### Setting biaxial strain in the (10-10) plane so that NbMo2N3 (P-6m2) has the wanted mean nearest-neighbour distance

We look for the biaxial strain in the (10-10) plane that brings the mean nearest-neighbour distance of NbMo2N3 (P-6m2) to 2.197 Å, within 0.001 Å, calculating each setting with r2SCAN in VASP. Only the settings -1, -0.5, 0, +0.5 and +1 % are available, so the search is limited to these values.

Run one is at 0 %. It gives 2.190 Å. Our value is too low, and stretching a crystal usually moves its atoms apart. The search therefore moves to +1 %, where we get 2.197 Å. The value lies within the tolerance of the target, so no further runs are needed.